# Finding the pressure at which TaAsTe4 (Cmmm) reaches a target lattice parameter c

The task is to tune the pressure for TaAsTe4 (Cmmm) until its lattice parameter c is 3.8516 Å, give or take 0.0030 Å. Each run is a MACE-MPA-0 calculation in MACE. Runs are possible only at 0, 0.5, 1 and 2 GPa.

First run: 0 GPa. Result: 3.9174 Å.

The value so far is too high. Since pressure usually shortens the lattice parameters, the next setting is 1 GPa. It gives 3.8834 Å.

From the last two runs, a linear estimate gives about 1.94 GPa. The closest setting we can use is 2 GPa. This gives 3.8537 Å.

The tolerance is met, and no further run is needed.